Lattice parameter a of MgO (rock salt) as a function of pressure

For MgO (rock salt), the pressure is sought that gives a lattice parameter a of 4.184 Å to within 0.003 Å. Each setting is evaluated with PBEsol in SIESTA 5.4.2. Runs can be carried out at 0, 1.5, 3 and 6 GPa, and at no other settings.

The first run, at 0 GPa, gives 4.235 Å.

It is known that pressure usually shortens the lattice parameters. With the current value too high, the search therefore continues at 1.5 GPa, where the result is 4.221 Å.

A straight line through the last two runs reaches the target at about 5.5 GPa. The nearest available setting is 6 GPa, which gives 4.185 Å.

With this value inside the tolerance, no further runs are needed.